Screening crystals of space group P6_3mc for a target band gap

This search covers 9 crystals of space group P6_3mc. It seeks a band gap of 0.4 eV (tolerance 0.1 eV) and calculates it with HSE06 in PySCF 2.15.1 for one candidate at a time. The geometries come from an earlier relaxation with PBE+D3(BJ). The candidates and their known mean atomic masses:

| candidate | mean atomic mass (u) |
|---|---|
| MoSeS | 69 |
| HfSeS | 97 |
| SnSeS | 77 |
| VSbC2 | 49 |
| In2SbI | 120 |
| VBiC2 | 71 |
| BiTeF | 119 |
| BiTeCl | 124 |
| SnSe2 | 92 |

Among crystals of space group P6_3mc, a higher mean atomic mass has mostly gone with a larger band gap in earlier results, and the choice follows this.

1. First: BiTeF, with a band gap of 1.4 eV.
2. The result exceeds the target, so the search moves to a lower mean atomic mass: MoSeS (69 u) yields 1.2 eV.
3. That is too high, so a crystal with a lower mean atomic mass is next: VSbC2, at 49 u. It gives 0.4 eV.

This is the crystal that was sought, and the search ends.